A band gap of 1.176 eV, within 0.080 eV, is the target for a search among 15 crystals that contain zinc. Each candidate is calculated in turn with PBEsol in Quantum ESPRESSO. For each candidate, the formation energy has been obtained in earlier calculations. The values are as follows.

```
candidate            formation energy (eV/atom)
Zn3Se2S (Cmc2_1)                         -0.711
Zn3Hg2Se3S2 (R3m)                        -0.469
ZnCdO2 (Pmc2_1)                          -1.228
SrZnNF (P4/nmm)                          -1.612
MgZnTe2 (P-4m2)                          -0.586
Hf2ZnHgO6 (R-3)                          -2.470
Zn3CdO4 (Amm2)                           -1.302
Ba3ZnCd2 (P-3m1)                         -0.240
BaSrZn2S2O2 (Amm2)                       -1.848
ZnAlFe2Co4 (P4/mmm)                      -0.145
ZnCd7S8 (Cm)                             -0.643
MgZn5Te6 (Pmm2)                          -0.452
MgZn5O6 (P31m)                           -1.675
Zn2HgSe2S (Imm2)                         -0.515
YZnPO (R-3m)                             -1.937
```

Earlier results for crystals that contain zinc show that those with a higher formation energy mostly have a smaller band gap. For crystals that contain zinc, this is used to guide the choice.

1. The first candidate is ZnAlFe2Co4, with a calculated band gap of 0.000 eV.
2. A lower formation energy is sought because the last value is too low. The candidate ZnCdO2 (-1.228 eV/atom) is taken and gives 0.000 eV.
3. As the last value lies below the target, Hf2ZnHgO6, with a lower formation energy of -2.470 eV/atom, follows. It yields 1.895 eV.
4. A linear estimate from the last two results places the target at a formation energy near -1.999 eV/atom. The closest remaining candidate is YZnPO, at -1.937 eV/atom, which yields 1.200 eV.

The target of 1.176 eV is met, so this is the crystal that was looked for.